# Finding a crystal with the wanted effective hole mass among crystals of space group I4_1/a

Which of these 9 crystals of space group I4_1/a reaches an effective hole mass of 1.13 mₑ, within 0.02 mₑ? We find out by running PBEsol in VASP 6.6.1 on one candidate after another.

Earlier calculations give us the band gap of every candidate, listed below.

<table>
<tr><th>candidate</th><th>band gap (eV)</th></tr>
<tr><td>Li4AsH</td><td>0.88</td></tr>
<tr><td>WPbO4</td><td>3.07</td></tr>
<tr><td>LaNbSe4</td><td>0.72</td></tr>
<tr><td>BaMoS4</td><td>0.96</td></tr>
<tr><td>BiAsO4</td><td>2.79</td></tr>
<tr><td>SrMoS4</td><td>0.71</td></tr>
<tr><td>YAsO4</td><td>3.77</td></tr>
<tr><td>TlTcO4</td><td>2.20</td></tr>
<tr><td>SrWS4</td><td>1.09</td></tr>
</table>

Among crystals of space group I4_1/a, a larger band gap mostly goes with a larger effective hole mass, according to earlier results. That helps us pick the next candidate. Our first calculation, for YAsO4, gives 1.74 mₑ. Above the target, so we choose SrWS4, whose band gap of 1.09 eV is smaller, and obtain 1.27 mₑ. Too high, so we move to a smaller band gap and try SrMoS4 (0.71 eV), which gives 1.14 mₑ. So this is the crystal we wanted, and the search ends here.